Finding the pressure that gives KAlTeS (Pmm2) the wanted density

The aim is to locate the pressure for which KAlTeS (Pmm2) has a density of 3.257 g/cm³, accurate to 0.020 g/cm³, and VASP calculations at the r2SCAN level serve this purpose. Calculations are available only at 0, 1.5, 3 and 4.5 GPa, so the answer has to be drawn from these settings.

At 0 GPa, the initial calculation yields 2.914 g/cm³.

The result so far was too low, and since pressure raises the density, the next run used 1.5 GPa, which gave 3.038 g/cm³.

The last two results, joined by a straight line, point to a setting of about 4.1 GPa. The nearest one, 4.5 GPa, gives 3.250 g/cm³.

This value is within the tolerance of the target, so no further runs were needed, and the search was complete after three runs.